Which biaxial strain in the (0001) plane gives GaBPN (P3m1) a shear modulus of 109.9 GPa, to within 0.8 GPa? We find out by calculating with PBEsol in Quantum ESPRESSO. The runs are limited to -3, -1.5, 0, +1.5 and +3 %, and nothing in between.

The first run, at −3 %, gives 126.7 GPa. Starting at an end of the range, we get a value that is too high. That leaves one direction to search in. −1.5 % comes next and gives 123.2 GPa.

A straight line through the last two runs hits the target at about +4.2 %. The nearest setting we can use is +3 %, and it gives 109.9 GPa. We now hit 109.9 GPa within the tolerance, which finishes the search after three runs.